### Screening crystals of three elements by effective hole mass

We search among 10 crystals of three elements for one with an effective hole mass of 0.145 mₑ within 0.020 mₑ, computing one candidate after the other with PBE+D3(BJ) in GPAW with local orbitals.

The table below lists the minimum direct gap for each candidate, taken from earlier calculations.

| candidate | structure | minimum direct gap (eV) |
|---|---|---|
| SnSeS | P1 | 0.98 |
| In2SeS | R3m | 0.55 |
| LiAuI4 | P2_1/c | 0.53 |
| BiSbTe3 | Pmc2_1 | 0.38 |
| Ga3Te2Se | Cm | 0.79 |
| GaInSe2 | R3m | 0.30 |
| GaInS2 | P3m1 | 0.92 |
| SnSeS | P2_1/m | 0.92 |
| Sb2Te2S | R3m | 0.51 |
| Bi2TeSe2 | R-3m | 0.56 |

Earlier results on crystals of three elements guide the search. In that group, crystals whose minimum direct gap is larger mostly have a larger effective hole mass.

The first candidate is Ga3Te2Se, and its effective hole mass comes out as 0.341 mₑ. The value lies above the target, so the next candidate has a smaller minimum direct gap: Bi2TeSe2 at 0.56 eV, giving 0.134 mₑ. That matches the target 0.145 mₑ within the tolerance, and the search stops at this crystal after two runs.